# Determination of the biaxial strain in the (010) plane at which WMo3S8 (Pmm2) attains a specified effective hole mass

A value of the biaxial strain in the (010) plane is sought for which WMo3S8 (Pmm2) has an effective hole mass of 0.742 mₑ, within 0.004 mₑ. The effective hole mass is calculated with r2SCAN+D3(BJ) using VASP. Runs are limited to the following settings: -0.75, 0, +0.75 and +1.5 %.

At 0 %, a value of 0.709 mₑ is obtained.

Too low a value is obtained, and with one run alone the direction cannot be judged. A second run at -0.75 % gives 0.742 mₑ. The run at -0.75 % gives 0.742 mₑ, which satisfies the target. In all, two runs were required.